**Which of the crystals of space group R-3m that contain oxygen reaches the wanted density**

This search goes through 9 crystals of space group R-3m that contain oxygen until one reaches a density of 5.03 g/cm³ within 0.10 g/cm³. Calculations use PBE+D3 in SIESTA 5.4.2, one candidate at a time. The candidates and their known mean atomic masses are listed here.

```
candidate  mean atomic mass (u)
LiAlO2                    16.48
Bi2SeO2                  105.79
AgBiO2                    87.21
KBiO2                     70.02
KLaO2                     52.50
NaLaO2                    48.47
RbLaO2                    64.09
MgZnO2                    30.42
Bi2SO2                    96.40
```

For crystals of space group R-3m that contain oxygen, earlier results link a higher mean atomic mass to a higher density in most cases. This trend guides which candidate is tried next.

Starting with KBiO2, we obtain a density of 6.51 g/cm³.

Too high. The next candidate, NaLaO2, has a lower mean atomic mass of 48.47 u and gives 4.97 g/cm³.

This is within tolerance: NaLaO2 gives 4.97 g/cm³ for a target of 5.03 g/cm³, after two runs.